Among 12 crystals of space group P4/nmm, we look for a formation energy of -0.573 eV/atom within 0.030 eV/atom, calculating one candidate after another with PBEsol in ABINIT 10.8.3. Below is the volume per atom of each candidate, as obtained in earlier calculations.

| candidate | volume per atom (Å³) |
|---|---|
| TaMoN | 12.137 |
| Li2TiSiO5 | 10.043 |
| SrCaH4 | 14.498 |
| LaNiBN | 12.635 |
| LaAgSb2 | 25.559 |
| LaAl2Ag | 21.105 |
| AlNiBN | 9.194 |
| LaAgPb2 | 26.760 |
| TaNbC2 | 10.984 |
| TiAl | 16.179 |
| TiAg | 16.654 |
| CaNiBN | 11.449 |

Candidates are chosen using a trend seen in earlier results for crystals of space group P4/nmm. Those with a larger volume per atom mostly show a higher formation energy.

1. The first result, for TiAl, is -0.185 eV/atom.
2. This is too high, so the next candidate has a smaller volume per atom: TaMoN, with 12.137 Å³. It gives -0.924 eV/atom.
3. From the last two results, a linear estimate points to a volume per atom of roughly 14.057 Å³. Among those left, SrCaH4 is closest with 14.498 Å³. It returns -0.554 eV/atom.

This is within the tolerance, so this crystal is the one sought.